Search of crystals of space group P-4m2 for a specified value of transverse speed of sound

Among 9 crystals of space group P-4m2, which one has a transverse speed of sound of 2.13 km/s, to within 0.06 km/s? Candidates are calculated one after the other with MACE-MPA-0+D3(BJ) in MACE 0.3.16. The table below lists the previously calculated volume per atom for each of the candidates.

```
candidate	volume per atom (Å³)
GaIn3Sb2As2	30.2
Al2GaInP4	21.5
GaAlAs2	22.9
GaAlSb2	28.8
Al3BP2N2	12.7
GaAlP2	20.2
InAlSb2	31.6
Al2GaInSb4	30.2
GaInAs2	25.8
```

The selection of candidates is guided by earlier results for crystals of space group P-4m2, in which a larger volume per atom mostly goes with a lower transverse speed of sound. The search begins with GaAlAs2. Its transverse speed of sound is calculated to be 2.82 km/s. The value lies above the target. The search therefore moves to GaAlSb2, whose volume per atom of 28.8 Å³ is larger, and obtains 2.31 km/s. Since the result exceeds the target, the next candidate should have a larger volume per atom. Al2GaInSb4, at 30.2 Å³, is selected and yields 2.15 km/s. This is the crystal that was sought, and the search concludes here.